**Target lattice parameter c of AlInO3 (R3c): determination of the required share of Al replaced by Ga**

At which share of Al replaced by Ga does the lattice parameter c of AlInO3 (R3c) come to 13.5171 Å, within 0.0300 Å? This is answered by PBE calculations carried out in the unnamed plane-wave code. Runs are restricted to 0, 25, 50, 75 and 100 %, and no other settings can be used.

Starting at 100 %, the result is 14.0282 Å. A result above the target was obtained at the very first setting, which lay at one end of the range. Only one direction was therefore left open, and 75 % was run next, giving 13.9158 Å. The direction was right, but the change was too small. At 50 %, further on, 13.7894 Å is obtained. Since the target has not yet been reached in this direction, 25 % is taken next, with the result 13.6623 Å. The last step went the right way but not far enough, so 0 % is tried next. It gives 13.5196 Å. With this, 13.5171 Å is matched within the tolerance after five runs, and the search is closed.